### Controlling the mean nearest-neighbour distance of Al2SbP (P-4m2) by shear strain between [110] and [001]

The question is at which shear strain between [110] and [001] the mean nearest-neighbour distance of Al2SbP (P-4m2) reaches 2.475 Å, within 0.001 Å. Calculations with PBEsol in SIESTA answer it. Calculations are available only at 0, +1.2, +2.4 and +3.6 %, so the answer must be chosen from these settings.

At 0 %, the starting point, the result is 2.485 Å. The opening run, at the outermost setting, returned a value that is too high. The remaining candidates all lie on one side of it, so +1.2 % follows, with a result of 2.481 Å. A further step in the same direction, to +3.6 %, gives 2.474 Å, the last one having fallen short of the target. The target of 2.475 Å is thereby reached within the tolerance, after three runs in total. An interpolation between runs gives about +3.26 % as the setting for exactly 2.475 Å.